For 12 crystals of three elements, the aim was to find one with a mean nearest-neighbour distance of 2.75 Å, within 0.03 Å. The mean nearest-neighbour distance was obtained one candidate at a time, with PBE in VASP 6.6.1.

The following table lists the mean atomic mass of each candidate, as already known:

```json
[
  {"candidate": "ScTaO4", "structure": "P2_1", "mean atomic mass (u)": 48},
  {"candidate": "In6Sb5P", "structure": "P-3m1", "mean atomic mass (u)": 111},
  {"candidate": "Ni3IrSi8", "structure": "P4/mmm", "mean atomic mass (u)": 49},
  {"candidate": "Ta2MoO8", "structure": "Cmmm", "mean atomic mass (u)": 53},
  {"candidate": "Hf3TaC4", "structure": "P4/mmm", "mean atomic mass (u)": 96},
  {"candidate": "Si2Ge3Sn7", "structure": "P3m1", "mean atomic mass (u)": 92},
  {"candidate": "Al3In4P7", "structure": "R3m", "mean atomic mass (u)": 54},
  {"candidate": "TiRuC", "structure": "P-62m", "mean atomic mass (u)": 54},
  {"candidate": "SiSn2Pb", "structure": "Pmm2", "mean atomic mass (u)": 118},
  {"candidate": "Si3Sn2C5", "structure": "P3m1", "mean atomic mass (u)": 38},
  {"candidate": "GdFePt", "structure": "Imma", "mean atomic mass (u)": 136},
  {"candidate": "Si3CO8", "structure": "Fmm2", "mean atomic mass (u)": 19}
]
```

Among crystals of three elements, earlier results indicate that the mean nearest-neighbour distance is mostly larger where the mean atomic mass is higher. This served as a guide in the search. The first candidate taken was Hf3TaC4, and its mean nearest-neighbour distance came out as 2.27 Å. Too low, so the search moved to a higher mean atomic mass, choosing SiSn2Pb at 118 u. It gave 2.75 Å. This agrees with the target of 2.75 Å within the tolerance, and the search was concluded with this crystal. In total, two runs were made.